Search over 13 crystals that contain aluminium for a bulk modulus of 45 GPa, within 3 GPa. One PET-MAD-S 1.6 calculation per candidate, run in UPET 0.3.1.

The table lists the volume per atom of each candidate, taken from earlier calculations.

| candidate | volume per atom (Å³) |
|---|---|
| AlSbPN (R3m) | 18.7 |
| AlGa7Sb4As4 (Pm) | 25.8 |
| AlGa4P5 (I-4m2) | 20.3 |
| SrAl2Ga2 (P-3m1) | 24.0 |
| Ti4AlBiC2 (P-6m2) | 15.0 |
| Sr4VAlO8 (C2/m) | 12.9 |
| Al3P2N (Imm2) | 16.5 |
| Al5As2P3 (R3m) | 21.5 |
| Al4SbAsP2 (Amm2) | 23.2 |
| La3AlC (Pm-3m) | 27.7 |
| Li2AlGaTe4 (I-4) | 30.0 |
| AlW2N (P6_3/mmc) | 12.6 |
| AlGaIn4Sb3As3 (Cm) | 29.6 |

Earlier results for crystals that contain aluminium show that those with a larger volume per atom mostly have a lower bulk modulus. This guides the choice of the next candidate. The first candidate is Al5As2P3. Its bulk modulus comes out as 75 GPa. Above target. Next is SrAl2Ga2, with a larger volume per atom of 24.0 Å³: 45 GPa. This crystal is the one that was looked for, and the search ends.